At which biaxial strain in its plane does PtGe2Se3S3 (single layer) reach a mean nearest-neighbour distance of 2.4413 Å, within 0.0008 Å? This is determined by calculations with MACE-MPA-0+D3(BJ) in MACE 0.3.16. The data set contains runs at 0, +0.5, +1 and +2 % and at no other settings.

The search starts at 0 %, which gives 2.4370 Å. Value so far: too low. Physically, stretching a crystal usually moves its atoms apart. The search therefore moves to +0.5 %, with the result 2.4412 Å. This value meets the target within the tolerance, and the search is finished after two runs.